Finding the biaxial strain in the (10-10) plane at which GaN (wurtzite) reaches a given volume per atom

At what biaxial strain in the (10-10) plane does the volume per atom of GaN (wurtzite) reach 12.007 Å³, within 0.020 Å³? To be settled by WC calculations in SIESTA. Calculations are limited to the settings 0, +1, +2 and +3 %.

Began at 0 % and got 11.525 Å³. +1 % next, because the value is too low and stretching a crystal usually gives it more volume. Result: 11.682 Å³. Drawing a straight line through the last two points puts the target near +3.1 %. The closest setting on offer is +3 %. Result: 12.007 Å³. That meets the target of 12.007 Å³ within tolerance. No further runs needed.